# Finding the share of Al replaced by Ga that gives AlInAsP (R3m) a wanted density

Question: what share of Al replaced by Ga gives AlInAsP (R3m) a density of 4.6 g/cm³, within 0.1 g/cm³? Runs at several settings with PBEsol in VASP answer it. Possible runs are restricted to the settings 0, 33.3, 66.7 and 100 %.

At 100 % the result is 5.0 g/cm³. First run: extreme setting, value too high. Only the settings on one side remain, so 66.7 % comes next. Result: 4.8 g/cm³. A straight line through the last two runs reaches the target at about 33 %. The nearest available setting is 33.3 %, which gives 4.5 g/cm³. Since this lies within the tolerance, the setting is accepted and the search ends.

Below is the full list of runs, in the same order as they were made.

| share replaced (%) | density (g/cm³) |
|---|---|
| 100 | 5.0 |
| 66.7 | 4.8 |
| 33.3 | 4.5 |